This search looks for the biaxial strain in the (110) plane that gives ScN (rock salt) a density of 4.46 g/cm³, with a tolerance of 0.01 g/cm³. All runs use LDA in Quantum ESPRESSO 7.5. The available settings are limited to -0.75, 0, +0.75 and +1.5 %.

At 0 %, the first result is 4.51 g/cm³.

It is known that stretching a crystal usually lowers its density. The value so far being too high, +0.75 % was chosen next and gave 4.46 g/cm³. The value is close enough to the target, so no further run is needed. The search took two runs.